The aim is to find the pressure at which KNbO3 (P4mm) has a density of 4.94 g/cm³, to within 0.02 g/cm³. Calculations were performed with PBEsol using the unnamed plane-wave code. Calculations are available only at the following settings: -2, 0, 0.3, 0.7, 1.5, 3, 5, 7.5 and 10 GPa.

At 3 GPa, the initial calculation yields 4.76 g/cm³. As pressure raises the density, and the value obtained so far was too low, the search continued with 7.5 GPa. The result was 4.88 g/cm³. From the last two points, a linear estimate puts the target at roughly 9.75 GPa. The nearest setting is 10 GPa, where the result is 4.94 g/cm³. The search therefore ends, having required three runs in total.